The share of Cd replaced by Ga giving a volume per atom of 22.3 Å³ ± 0.2 Å³ for NaCd3 (Fm-3m) is sought. Runs are made with PBE in GPAW 26.7.0. The available settings are limited to 0, 33.3, 66.7 and 100 %.

A first run at 0 % gives 23.1 Å³. With the first value too high and the first setting already at the edge of the range, all remaining candidates lie on one side. The run at 33.3 % followed, giving 22.4 Å³. The result lies within the tolerance of the target, so the search was ended after two runs.